## Searching among crystals of three elements for a chosen maximum zone-centre phonon frequency without LO shift

This study searches among 15 crystals of three elements for one with a maximum zone-centre phonon frequency without LO shift of 237 cm⁻¹, to within 20 cm⁻¹, calculating candidates one by one with PET-MAD-S 1.6 in UPET 0.3.1. The mean nearest-neighbour distance of each candidate is already known from earlier calculations and is listed in the table below.

```
candidate  structure  mean nearest-neighbour distance (Å)
TiWO4           Pmma                               1.9293
Pd2NCl          P4_2                               1.9821
GePb5C4          R3m                               2.3487
CaCuN       P6_3/mmc                               2.2862
ZrHfSi2       P4/mmm                               2.6740
In2PN           P3m1                               2.2681
Nb3CN2         P-3m1                               2.2047
NbPF            Cmmm                               2.2785
NaSiPb      P6_3/mmc                               3.0202
B3P2N           P3m1                               1.7733
Al2GaAs3        Imm2                               2.4572
AgGaS2         I-42d                               2.3561
Zn4SO7         F-43m                               1.7658
CaPb2Cl6      I4/mmm                               2.7680
CaMoO4        I4_1/a                               1.8892
```

Earlier results for crystals of three elements show that those with a larger mean nearest-neighbour distance mostly have a lower maximum zone-centre phonon frequency without LO shift. This trend guides the choice of the next candidate.

The search starts with CaMoO4. Its calculated maximum zone-centre phonon frequency without LO shift is 863 cm⁻¹. Since the last result is too high, NaSiPb is chosen next for its larger mean nearest-neighbour distance of 3.0202 Å. The calculation gives 210 cm⁻¹. The value is below the target. The next candidate therefore has a smaller mean nearest-neighbour distance: ZrHfSi2, at 2.6740 Å, gives 378 cm⁻¹. To bring the value down toward the target, we move to a larger mean nearest-neighbour distance with CaPb2Cl6, whose mean nearest-neighbour distance is 2.7680 Å. Its result is 274 cm⁻¹. What the results and the search rule suggest is a crystal with a mean nearest-neighbour distance from 2.7680 Å to 3.0202 Å. No candidate that has not yet been tried lies in that interval. The search is therefore closed after four runs without a match, and the closest value reached was that of NaSiPb, at 210 cm⁻¹.